Matching a desired maximum zone-centre phonon frequency without LO shift within crystals of space group P6/mmm

We search 12 crystals of space group P6/mmm for a maximum zone-centre phonon frequency without LO shift of 1429 cm⁻¹ within 50 cm⁻¹. The maximum zone-centre phonon frequency without LO shift of each candidate is calculated separately with PBE in the unnamed code. Previous calculations give the mean nearest-neighbour distance of all candidates. They are shown in the following table.

```
candidate  mean nearest-neighbour distance (Å)
Zr                                      2.9903
LiMgC12                                 1.5743
LaZn3Si2                                2.7025
HfB2                                    2.0499
WS3                                     2.3459
WO3                                     1.9145
LiHgSi12                                2.4289
Li3N                                    2.0153
Ni6MoSi6                                2.3759
SrAu5                                   2.9233
LiCdC12                                 1.7043
WSe3                                    2.4775
```

Earlier results are available for crystals of space group P6/mmm. They show that the maximum zone-centre phonon frequency without LO shift mostly falls as the mean nearest-neighbour distance rises, so a larger mean nearest-neighbour distance points to a lower maximum zone-centre phonon frequency without LO shift. This guides the selection.

Starting with Li3N, the result is 667 cm⁻¹. Too low a result calls for a smaller mean nearest-neighbour distance. The candidate LiMgC12, at 1.5743 Å, gives 1441 cm⁻¹. The result agrees with the target of 1429 cm⁻¹ within the tolerance. This crystal is the one looked for.